# Reaching a target mean nearest-neighbour distance in NaCl (rock salt) by adjusting the pressure

Using PBEsol in GPAW 26.7.0, we look for the pressure that brings the mean nearest-neighbour distance of NaCl (rock salt) to 2.74 Å, with a tolerance of 0.01 Å. The available settings are limited to 0, 2, 4, 6 and 8 GPa.

We start at 0 GPa and get 2.79 Å. Our current value is too high, and pressure usually brings the atoms closer together. The search therefore moves to 2 GPa, which gives 2.74 Å. This is close enough to the target, and no further runs are needed.